## Finding the share of As replaced by Sb that gives SnAs (rock salt) a target lattice parameter c

Runs with PBE in GPAW are used to find the share of As replaced by Sb at which the lattice parameter c of SnAs (rock salt) equals 6.190 Å within 0.020 Å. Calculations are available only at the following settings: 0, 33.3, 66.7 and 100 %.

The search begins at 66.7 %, with a result of 6.064 Å. The value is below the target, but the direction is not yet known, so we try 33.3 %. This gives 5.951 Å.

That moved away from the target. A run on the other side, at 100 %, gives 6.186 Å. The result is close enough to the target of 6.190 Å, and the search stops here.